Among 9 crystals of space group P4_2/mnm, which one has a band gap of 6.970 eV, within 0.300 eV? Calculations with PW91 in GPAW check one candidate at a time. The crystal structures were relaxed beforehand with a different method, PBEsol. Known values of the mean atomic mass for all candidates:

| candidate | mean atomic mass (u) |
|---|---|
| TiO2 | 26.62 |
| Li2PtF6 | 35.88 |
| MnO2 | 28.98 |
| NbO2 | 41.63 |
| SnO2 | 50.24 |
| BeO | 12.51 |
| MgF2 | 20.77 |
| PdF2 | 48.14 |
| VO2 | 27.65 |

We choose by mean atomic mass. For crystals of space group P4_2/mnm, a higher mean atomic mass has mostly gone with a smaller band gap.

The calculation for MnO2 comes first. It gives a band gap of 0.000 eV. The value is too low. A lower mean atomic mass should help, so we try BeO (12.51 u). It gives 7.302 eV. The result is above the target. We pick a crystal with a higher mean atomic mass. This is MgF2, at 20.77 u. It gives 7.154 eV. This crystal fits. The search stops here.